Memo: share of Ge replaced by Pb needed to reach a target maximum gap near the Fermi level for GeO2 (rutile)

Target: a maximum gap near the Fermi level of 0.9 eV for GeO2 (rutile), within 0.1 eV. The setting varied is share of Ge replaced by Pb, and the maximum gap near the Fermi level is calculated with PBEsol using the unnamed code. Runs are available only at 0, 6.25, 12.5 and 25 %.

A first calculation at 6.25 % returns 1.2 eV. A second point is needed to find the direction, as the value is too high. At 0 % it is 1.6 eV. A straight line through the last two runs reaches the target at about 10.9 %. The nearest available setting is 12.5 %, which gives 0.9 eV. Since this is within tolerance, the search ends after three runs.